Which of 8 crystals of space group I-4 has a band gap of 3.0 eV, within 0.1 eV? Candidates are calculated one at a time with LDA+U using Quantum ESPRESSO. Before these calculations, all structures had been relaxed with PBEsol.

The mean atomic mass is already known for each candidate. It is listed below.

| candidate | mean atomic mass (u) |
|---|---|
| BaSrHfTiO6 | 55 |
| ZnBeGaCuS4 | 42 |
| LiCoPO4 | 23 |
| Zn2InPN4 | 42 |
| LiZnPO4 | 24 |
| Zn2GaPN4 | 36 |
| ScZn2PN4 | 33 |
| Zn2AlPN4 | 31 |

Candidates are chosen with one trend in mind. In earlier results for crystals of space group I-4, those with a higher mean atomic mass mostly show a smaller band gap.

1. Candidate one is ScZn2PN4. Its calculated band gap is 2.2 eV.
2. This lies below the target. Next is LiCoPO4, whose mean atomic mass is lower, at 23 u. Its result is 3.0 eV.

The search is complete after two runs. This crystal meets the target.